**Crystals of two elements: locating a crystal by its mean nearest-neighbour distance**

Among 11 crystals of two elements, I searched for a mean nearest-neighbour distance of 2.43 Å within 0.02 Å, running SevenNet-0 in SevenNet for one candidate at a time. For guidance, the known mean atomic mass of every candidate is listed below.

<table>
<tr><th>candidate</th><th>mean atomic mass (u)</th></tr>
<tr><td>CeO2 (fluorite)</td><td>57.37</td></tr>
<tr><td>Ti2W3 (I4/mmm)</td><td>129.45</td></tr>
<tr><td>SrPb3 (Cu3Au type)</td><td>177.30</td></tr>
<tr><td>MnPd (CsCl type)</td><td>80.68</td></tr>
<tr><td>Sn6O (P-31c)</td><td>104.04</td></tr>
<tr><td>Si7Ge (R3m)</td><td>33.65</td></tr>
<tr><td>CrSi (P2_13)</td><td>40.04</td></tr>
<tr><td>ZnO (CsCl type)</td><td>40.69</td></tr>
<tr><td>Pt4Ru (I4/mmm)</td><td>176.28</td></tr>
<tr><td>Si7C3 (Imm2)</td><td>23.26</td></tr>
<tr><td>Co3Ir (Pmm2)</td><td>92.25</td></tr>
</table>

In crystals of two elements, the mean atomic mass and mean nearest-neighbour distance have mostly moved together in earlier results: a higher mean atomic mass, a larger mean nearest-neighbour distance. That is used to pick the next candidate. Pt4Ru first: 2.74 Å. Above target, so the next candidate has a lower mean atomic mass: Sn6O at 104.04 u. It gives 2.43 Å. This crystal meets the target within the tolerance. Total: two runs.